The biaxial strain in the (0001) plane at which the volume per atom of Zr3HfN4 (P-6m2) reaches 11.36 Å³, within 0.03 Å³, was determined from PBEsol calculations performed with VASP. Only the settings -2.25, -1.5, -0.75 and 0 % could be sampled in the calculations.

At 0 %, a value of 11.68 Å³ was obtained.

The value obtained so far was too high. Since stretching a crystal usually gives it more volume, the search moved to −0.75 %, which gave 11.55 Å³.

Linear estimation from the last two runs gives approximately −1.85 %. The calculation was therefore performed at −1.5 %, the nearest setting available, and gave 11.43 Å³.

A linear estimate based on the last two results places the target near −1.94 %. The closest available setting is −2.25 %, at which 11.30 Å³ was obtained.

The target of 11.36 Å³ falls between the results obtained with −2.25 % and −1.5 %, which are neighbouring settings, yet neither result lies within the tolerance. The nearer value, 11.30 Å³, corresponds to −2.25 %. An estimate of approximately −1.90 % is obtained by linear interpolation.

The runs described above are summarized below in chronological order.

```
strain (%)  volume per atom (Å³)
0                          11.68
−0.75                      11.55
−1.5                       11.43
−2.25                      11.30
```